## Dependence of the effective electron mass of LaLuAl2O6 (R32) on biaxial strain in the (0001) plane

For LaLuAl2O6 (R32), the biaxial strain in the (0001) plane was sought at which the effective electron mass equalled 1.603 mₑ to within 0.030 mₑ. The effective electron mass was calculated with rSCAN using VASP 6.6.1. These calculations were performed on structures relaxed in advance with r2SCAN. Runs were possible only at the following settings: -2.4, -1.2, 0, +1.2 and +2.4 %.

At 0 %, the initial calculation yielded 1.482 mₑ.

Being too low, the result called for a second run, since one run alone did not indicate the direction. At +1.2 %, the value was 1.619 mₑ.

The value was within the tolerance, so the search concluded after two runs.